## Finding the biaxial strain in the (001) plane that gives WMoO6 (P4/mmm) a set density

We look for the biaxial strain in the (001) plane that brings the density of WMoO6 (P4/mmm) to 5.42 g/cm³, to within 0.01 g/cm³, with PBE calculations run in VASP. No setting other than 0, +0.5, +1 and +1.5 % can be run.

The first run, at 0 %, gives 5.57 g/cm³. The value so far is too high. Since stretching a crystal usually lowers its density, the next setting is +1 %, which gives 5.47 g/cm³. A straight line through the last two runs reaches the target near +1.50 %. The nearest available setting is +1.5 %, which gives 5.42 g/cm³. That meets the target 5.42 g/cm³ within the tolerance. Search complete after three runs.